### Screening crystals with the cubic perovskite structure by volume per atom

We want a crystal among 12 crystals with the cubic perovskite structure whose volume per atom is 42.6 Å³ to within 0.9 Å³. Each candidate is calculated separately with rev-vdW-DF2 in CP2K.

The following table gives the mean atomic mass, already known, for each candidate.

```
candidate  mean atomic mass (u)
SrSnO3                     50.9
CsGeI3                    117.2
HfPbO3                     86.7
BaTiO3                     46.6
SrTiO3                     36.7
CsCdBr3                    97.0
SrGeO3                     41.6
SrTaO3                     63.3
BaGeO3                     51.6
CaGeO3                     32.1
KTaO3                      53.6
PbTiO3                     60.6
```

The choice follows a trend from earlier results for crystals with the cubic perovskite structure: where the mean atomic mass is higher, the volume per atom is mostly larger as well. The search starts with BaGeO3, which yields 12.8 Å³. This is too low, so the next candidate has a higher mean atomic mass: CsGeI3, at 117.2 u. It gives 42.5 Å³. With this result, the crystal fits the target of 42.6 Å³, and no further candidates are needed. The search took two runs.